For LiBr (rock salt), we search for the share of Br replaced by I that gives a Young's modulus of 43 GPa, with a tolerance of 1 GPa. The calculations use PBEsol in VASP. The settings we are able to run are 0, 25, 50, 75 and 100 %, and no others.

At 50 %, our first calculation gives 40 GPa.

That is too low. One run does not tell us which way to go, so we make a second run at 25 %, which gives 43 GPa.

This is within the tolerance of the target, so the search stops here.